Find the biaxial strain in the (0001) plane for which the density of HfMoSi2C4 (P3m1) is 6.56 g/cm³, to within 0.01 g/cm³. The density comes from r2SCAN calculations in the unnamed code. The available settings are -3, -2, -1 and 0 %. There are no runs at any other setting.

The first calculation, at 0 %, yields 6.37 g/cm³. Current value: too low. The physics says that stretching a crystal usually lowers its density, so the next setting is −1 %, and it yields 6.47 g/cm³. A linear estimate from the last two runs gives about −1.9 %. The closest available setting is −2 %, and it gives 6.56 g/cm³. That is close enough to 6.56 g/cm³, within the tolerance, so the search ends after three runs.

For reference, the runs just described, in the order they were carried out:

```
strain (%),density (g/cm³)
0,6.37
-1,6.47
-2,6.56
```